This work finds, by LDA calculations with CP2K, the shear strain between [11-20] and [0001] for which the Fermi velocity of MoN (NiAs type) equals 7.125 ×10⁵ m/s to within 0.020 ×10⁵ m/s. We considered exclusively the values 0, +2.25, +4.5 and +6.75 %.

Starting from +4.5 %, the result is 6.921 ×10⁵ m/s. Below target after one run, the search continues at 0 %, with a result of 7.123 ×10⁵ m/s. This value is within the tolerance, and the search stops here after two runs.